We search 11 crystals of two elements for one with a band gap of 1.75 eV, within 0.20 eV, computing candidates one by one with HSE03 in VASP.

The table below lists the mean atomic mass of each candidate, which is already known.

\begin{tabular}{lrr}
\hline
candidate & structure & mean atomic mass (u) \\
\hline
AlN & zinc blende & 20.49 \\
AgI & rock salt & 117.39 \\
MgS & wurtzite & 28.18 \\
BAs & zinc blende & 42.87 \\
NaF & rock salt & 20.99 \\
CaO & rock salt & 28.04 \\
K2Se & antifluorite & 52.39 \\
BeS & zinc blende & 20.54 \\
MgS & zinc blende & 28.18 \\
K2S & antifluorite & 36.75 \\
SiO2 & I-42d & 20.03 \\
\hline
\end{tabular}

For crystals of two elements, earlier results mostly pair a higher mean atomic mass with a smaller band gap. Candidates are picked with this in mind. For MgS (zinc blende), the first candidate, the result is 4.29 eV. With the result too high, we turn to K2Se, which has a higher mean atomic mass (52.39 u). Result: 2.82 eV. Too high. Moving to a higher mean atomic mass, we try AgI (117.39 u) and get 1.69 eV. AgI meets the target with 1.69 eV, after three runs.